# Tuning the transverse speed of sound of GaBP2 (P3m1) by biaxial strain in the (0001) plane

The aim of this series is to determine at which biaxial strain in the (0001) plane the transverse speed of sound of GaBP2 (P3m1) reaches 4.56 km/s, within 0.01 km/s. Calculations with PBEsol in Quantum ESPRESSO are used to answer this. Calculations can be carried out only at the following settings: 0, +1, +2 and +3 %.

The initial run was made at 0 % and produced 4.63 km/s.

The first run used the setting at one end of the range, and its value came out too high. That leaves only the settings on one side, so +2 % is tried next. It gives 4.56 km/s.

The tolerance is met, and the search is accordingly closed.